The question is which of 12 crystals that contain silver has a density of 8.9 g/cm³, to within 0.3 g/cm³. Candidates are calculated one after the other with r2SCAN in VASP 6.6.1. The candidates and their known mean atomic masses are listed below.

```
candidate    structure  mean atomic mass (u)
AgBiO2            R-3m                  87.2
VAgO3            Fd-3m                  41.4
Mg3Ag2P2Se      P4/mmm                  53.7
Ag2SnBr4Cl2     I4/mmm                  80.6
Li2AgPSe4        I-42m                  58.6
AlCu2Ag        Heusler                  65.5
AgAu3Se2          R-3m                 142.8
AgAu            P4/nmm                 152.4
Ag12Sn3Sb         Fmm2                 110.8
VAg3O4            C2/c                  54.8
Ag4TeSe2S3        C2/m                  81.3
MgAgAuSn         F-43m                 112.0
```

Among crystals that contain silver, the mean atomic mass and the density mostly rise together, according to earlier results. The search uses this relation. The calculation begins with VAg3O4 and yields 6.3 g/cm³. The target lies above this value. The next crystal should have a higher mean atomic mass, and AgBiO2, at 87.2 u, is chosen. Its result is 7.9 g/cm³. A linear estimate based on the two most recent results suggests a mean atomic mass of about 107.5 u. The nearest remaining crystal is Ag12Sn3Sb, whose mean atomic mass is 110.8 u. It gives 9.7 g/cm³. The search ends without a match. The results so far and the rule that guided the search put the mean atomic mass of the wanted crystal between 87.2 u and 110.8 u. None of the untried candidates falls in that range. The closest result was that of Ag12Sn3Sb, at 9.7 g/cm³.